Candidates: 10 crystals of four elements. Target transverse speed of sound 3.7 km/s ± 0.1 km/s. One calculation per candidate, PET-OMat-S, UPET. Earlier calculations give the following mean nearest-neighbour distance for the candidates.

```
candidate           mean nearest-neighbour distance (Å)
MnFe2Co3Ni6 (Pmm2)                               2.4771
AlGaSbN (Pmc2_1)                                 2.1463
Mg4Hg4Se3S5 (R3m)                                2.5441
ZrHfNbN3 (Imm2)                                  2.2346
Fe2Co2NiPd3 (P2/m)                               2.5740
Zn2CdHgO4 (P3m1)                                 2.0548
Ag4TeSeS4 (Cm)                                   2.6095
Al2GaIn3N6 (Cm)                                  1.9768
ZnCd2Hg2Te5 (Imm2)                               2.8204
MgCdHgO3 (Cmc2_1)                                2.0820
```

The choice of candidates relies on earlier results for crystals of four elements, in which a larger mean nearest-neighbour distance has mostly come with a lower transverse speed of sound.

ZrHfNbN3 first. Result 3.5 km/s. This is too low, so the next candidate has a smaller mean nearest-neighbour distance: MgCdHgO3, with 2.0820 Å. It gives 1.8 km/s. Away from the target with MgCdHgO3, contrary to what mean nearest-neighbour distance suggested. Continuing the search. To bring the result up, Al2GaIn3N6 is calculated next, with a smaller mean nearest-neighbour distance of 1.9768 Å. It gives 3.7 km/s. This crystal fits. No further candidates checked.